Searching crystals of four elements for a crystal with the wanted effective hole mass

The task is to find, among 16 crystals of four elements, one whose effective hole mass is 0.34 mₑ, within 0.04 mₑ. I calculate candidates one by one with SCAN in VASP 6.6.1. For the structures, I rely on relaxations done with rev-vdW-DF2 before the present calculations. The table below lists the band gap of each candidate from earlier calculations.

```
candidate          band gap (eV)
Ge3SnTeSe3 (Pm)              0.4
ScGe2SbTe5 (P3m1)            0.4
SnPbNF (Amm2)                0.7
WMo2Se2S4 (P3m1)             0.6
SnPbTeS (Pmn2_1)             0.3
WMoTe3S (Imm2)               0.4
BiSbTe2S (Cm)                0.6
BiSbSe2S (Cm)                0.5
TiZnPbO4 (I4mm)              0.5
GaGe2BiS5 (P3m1)             0.4
Ge2BiSbTe5 (P3m1)            0.3
WMoTe3Se (Imm2)              0.7
ZnGeSn2O4 (Cm)               1.3
WMo3Se4S4 (Pm)               0.9
ScGe2SbSe5 (P3m1)            0.7
GeSb2Te2Se2 (R3m)            0.3
```

I let earlier results for crystals of four elements guide the choice. In those, the effective hole mass is mostly larger where the band gap is larger.

First comes Ge2BiSbTe5. Its effective hole mass is 0.04 mₑ. Since the result lies below the target, I pick Ge3SnTeSe3, whose band gap is larger at 0.4 eV. It gives 0.24 mₑ. Too low, so I move to a larger band gap. BiSbSe2S has 0.5 eV and comes out at 0.34 mₑ. This lies within the tolerance, so the search ends with this crystal after three runs.